Let's find, for K2Sr3La2O7 (Immm), the strain along [100] under uniaxial stress at which the minimum direct gap is 2.40 eV, allowing 0.01 eV either way. The calculations are done with PBEsol in Quantum ESPRESSO 7.5. The runs available to us cover -1.2, 0, +1.2 and +2.4 %, and nothing in between.

Starting with 0 %, the result is 2.24 eV. The result is too low. To find out which way to go, we need a second point, taken at −1.2 %, and it comes out at 2.17 eV.

If the change were linear, the target would be at about +2.7 %. Nearest to that is +2.4 %, and the run there gives 2.40 eV. Here the result is inside the tolerance, and the search is done after three runs.